## Selecting from crystals that contain aluminium by band gap

Sought here is a crystal among 11 crystals that contain aluminium with a band gap of 1.252 eV, within 0.100 eV. Values come from HSE06 in VASP, one candidate at a time. Geometries come from an earlier relaxation with rev-vdW-DF2. Listed below: the known mean atomic mass of all candidates.

| candidate | mean atomic mass (u) |
|---|---|
| AlB5P2N4 (P3m1) | 16.58 |
| AlBCO (P3m1) | 16.45 |
| Al2PN (P-6m2) | 24.74 |
| Al3B5N8 (Pmm2) | 15.44 |
| Al3B5P8 (Pmm2) | 23.92 |
| AlBSb2 (Pmma) | 70.33 |
| AlBAs2 (P-62m) | 46.91 |
| AlB2Sb3 (Fmm2) | 68.98 |
| AlGaB2Sb4 (Pmm2) | 75.67 |
| AlB2N3 (Fmm2) | 15.10 |
| Al2PCl (P-6m2) | 30.10 |

Guiding the choice is a trend from earlier results for crystals that contain aluminium: those with a higher mean atomic mass mostly have a smaller band gap.

First up: AlB2N3, with a band gap of 3.553 eV.

Since the result exceeds the target, AlBAs2 follows, with a higher mean atomic mass of 46.91 u, and yields 0.000 eV.

Linear estimate: a mean atomic mass near 35.70 u. The closest remaining candidate is Al2PCl at 30.10 u, which yields 0.000 eV.

Below target, so the search moves to a lower mean atomic mass: Al3B5N8 at 15.44 u gives 4.868 eV.

Drawing a straight line through the last two points suggests a mean atomic mass of roughly 26.33 u, so Al2PN (24.74 u) is next. It gives 1.282 eV.

After five runs, Al2PN gives 1.282 eV, which meets the target of 1.252 eV.